# Finding the pressure that gives MoTeS (R3m) a chosen volume per atom

The question here is at which pressure the volume per atom of MoTeS (R3m) reaches 19.874 Å³, within 0.060 Å³. We answer it with calculations using LDA in CP2K. Keep in mind that runs exist for 0, 1, 2 and 4 GPa only.

The search begins with a run at 2 GPa. The result is 19.556 Å³. We know that pressure lowers the volume per atom. With the value too low, the next run uses 0 GPa and gives 20.201 Å³. The last two runs, joined by a straight line, point to about 1.0 GPa. The nearest available setting is 1 GPa. It gives 19.850 Å³. That is close enough to the target of 19.874 Å³, and the search ends after three runs.